Calculations with vdW-DF-cx in SIESTA search 11 crystals that contain gallium for an effective hole mass of 0.7 mₑ, within 0.1 mₑ, one candidate at a time. The following table reports the band gap of each candidate as known from earlier calculations.

| candidate | band gap (eV) |
|---|---|
| GaAlSb2 (Cm) | 0.37 |
| AlGa2SbAs2 (Cm) | 0.42 |
| GaAlN2 (P3m1) | 2.79 |
| GaCuS2 (R-3m) | 0.58 |
| GaAsP2Se6 (R3) | 0.44 |
| AlGa2As2P (Cm) | 1.17 |
| Ga3Ru (P4_2/mnm) | 0.36 |
| SrLaGaO4 (I4mm) | 3.35 |
| Sc2GaInS6 (R3) | 1.59 |
| Ga6In2Te3Se5 (P3m1) | 0.30 |
| Ga4TeSe3 (P3m1) | 0.48 |

Earlier results indicate that, within crystals that contain gallium, the effective hole mass is mostly larger where the band gap is larger. This trend guides the selection. For the first candidate, GaAsP2Se6, the calculation gives 0.5 mₑ. Too low, so we pick a crystal with a larger band gap. The choice is GaCuS2, at 0.58 eV, which gives 0.6 mₑ. This meets the target of 0.7 mₑ, so this crystal is the one sought.